**CdSe (wurtzite) and its band gap: a scan of thickness of a film with (10-10) faces**

This entry records a search for the thickness of a film with (10-10) faces that brings the band gap of CdSe (wurtzite) to 2.13 eV, with a tolerance of 0.02 eV. Each run uses HSE06@PBE in GPAW. The crystal structures were relaxed beforehand with PBEsol. Results can only be obtained for 7.5, 11.2, 14.9 and 18.7 Å.

The first run, at 14.9 Å, gives 1.83 eV.

This lies below the target. To establish the direction, a second run is carried out at 7.5 Å, which gives 2.13 eV. That is close enough to the target of 2.13 eV, and the search stops after two runs.